Here we search for the pressure that gives Si5Ge3 (P-43m) a mean nearest-neighbour distance of 2.3703 Å, to within 0.0009 Å. The calculations are done with PBEsol, using GPAW. The settings available to us are limited to 0, 0.5, 1, 1.5 and 2 GPa, so the search has to stay within these values.

The search starts at 0 GPa, where the result is 2.3797 Å. Let us use what we know from physics. The current value is too high, and pressure usually brings the atoms closer together. That points us toward 0.5 GPa, and the calculation gives 2.3751 Å. A straight line through the last two runs reaches the target at about 1.02 GPa. The nearest setting available is 1 GPa, and it gives 2.3706 Å. That result lies within the tolerance, and we can stop here. The search took three runs.